Which strain along [001] under uniaxial stress gives Al2SiO5 (P-1) the uniaxial stress we want?

We want to know at which strain along [001] under uniaxial stress the uniaxial stress of Al2SiO5 (P-1) comes to -4.877 GPa, allowing 1.000 GPa either way. r2SCAN calculations in VASP will tell us. You can only run the calculation at the following settings: -3, -1.5, +1.5 and +3 %.

The calculation at -3 % comes out at -10.059 GPa. So far the value is too low. Since more stretching needs more tensile stress, the next run uses -1.5 %, which gives -5.000 GPa. The result is within the tolerance, and the search is finished after two runs.